Finding the share of Zn replaced by Cd that gives LiZnAs (half-Heusler) a chosen entropy at 298 K

We look for the share of Zn replaced by Cd at which LiZnAs (half-Heusler) has an entropy at 298 K of 31.3 J/(K·mol of atoms), within 0.2 J/(K·mol of atoms), using PET-OMAD-S in UPET. Runs are possible only at the following settings: 0, 25, 50, 75 and 100 %.

At 50 %, the first result is 32.5 J/(K·mol of atoms). Too high so far, and with one point the direction is unknown. The run at 0 % gives 30.1 J/(K·mol of atoms). A linear estimate from the last two runs puts the target near 25 %. We run at 25 %, the closest setting available, and get 31.4 J/(K·mol of atoms). The result lies within the tolerance, and the search is done after three runs.

For reference, here are all the runs in the order they were carried out.

| share replaced (%) | entropy at 298 K (J/(K·mol of atoms)) |
|---|---|
| 50 | 32.5 |
| 0 | 30.1 |
| 25 | 31.4 |